I want to find, among 10 crystals of three elements, one with a minimum direct gap of 1.79 eV, within 0.09 eV. I compute the candidates one after another with LDA in GPAW. For each candidate the volume per atom is available from earlier calculations and is listed here.

```json
[
  {"candidate": "IrSbSe", "structure": "P2_13", "volume per atom (Å³)": 19.25},
  {"candidate": "AgGaS2", "structure": "I-42d", "volume per atom (Å³)": 20.51},
  {"candidate": "Ba2SnO4", "structure": "I4/mmm", "volume per atom (Å³)": 15.78},
  {"candidate": "CsICl2", "structure": "R-3m", "volume per atom (Å³)": 31.22},
  {"candidate": "LiMgAs", "structure": "half-Heusler", "volume per atom (Å³)": 18.79},
  {"candidate": "NaTaO3", "structure": "cubic perovskite", "volume per atom (Å³)": 11.95},
  {"candidate": "ScAlO3", "structure": "R32", "volume per atom (Å³)": 9.77},
  {"candidate": "Zn3SeS2", "structure": "Imm2", "volume per atom (Å³)": 19.39},
  {"candidate": "ScAlN2", "structure": "P3m1", "volume per atom (Å³)": 11.88},
  {"candidate": "RbYO2", "structure": "R-3m", "volume per atom (Å³)": 16.09}
]
```

For crystals of three elements, earlier results show the volume per atom and the minimum direct gap mostly moving in opposite directions: a larger volume per atom, a smaller minimum direct gap. I choose the candidates with this in mind.

The first candidate is ScAlO3, which gives 4.54 eV.

The last value is too high. I continue with AgGaS2, whose volume per atom of 20.51 Å³ is larger, and get 0.83 eV.

A straight line through the last two results puts the target at a volume per atom of about 17.73 Å³. Among the remaining candidates, LiMgAs comes nearest (18.79 Å³). It gives 1.76 eV.

With this crystal the target is met, and I end the search after three runs.